### Search for a given effective hole mass among crystals of four elements

The question was which of 11 crystals of four elements had an effective hole mass of 0.344 mₑ, within 0.020 mₑ. The effective hole mass was calculated for one candidate at a time with LDA in CP2K 2026.2. The band gap of each candidate, known from earlier calculations, was as follows.

| candidate | structure | band gap (eV) |
|---|---|---|
| Al2GaIn2P5 | Cm | 1.44 |
| AlGaIn2P4 | Pm | 0.90 |
| Al2SnPbO6 | R3 | 1.20 |
| ScBiSb2Te6 | R3m | 0.39 |
| Zn6Te3SeS2 | P-4m2 | 0.88 |
| Ga2In2AsP3 | Amm2 | 0.51 |
| PbSbAsO6 | P-31c | 1.71 |
| Al2GaInSb4 | Pmm2 | 0.48 |
| Mg2ZnCdTe4 | Cm | 1.36 |
| GaInAsP | P-4m2 | 0.32 |
| Sc2Al2GaSb5 | Imm2 | 0.72 |

For crystals of four elements, earlier results indicated that the effective hole mass was mostly larger where the band gap was larger. This rule guided the search.

1. For the first candidate, ScBiSb2Te6, the result was 0.130 mₑ.
2. Too low. The search moved to a larger band gap and chose Ga2In2AsP3, at 0.51 eV, which gave 0.114 mₑ.
3. For Ga2In2AsP3, the result departed from the target in spite of its band gap, so the rule of thumb did not fully hold. Since the value fell short of the target, the next candidate was Sc2Al2GaSb5, with a larger band gap of 0.72 eV. Its result was 0.350 mₑ.

The crystal therefore met the requirement, and the search stopped here.